Find the biaxial strain in the (001) plane for which the mean nearest-neighbour distance of ZrHf2SiO8 (I-4m2) is 1.838 Å, to within 0.001 Å. The mean nearest-neighbour distance comes from PBEsol calculations in GPAW 26.7.0. The available settings are -1.5, -0.75, 0, +0.75 and +1.5 %. There are no runs at any other setting.

Starting point: 0 %, which gives 1.842 Å. We know that stretching a crystal usually moves its atoms apart. With the current value too high, that points to −1.5 %, and the run there gives 1.833 Å. Draw a straight line through the last two points: it hits the target near −0.67 %. We take −0.75 %, the closest setting, and get 1.838 Å. That meets the target of 1.838 Å within the tolerance, which ends the search.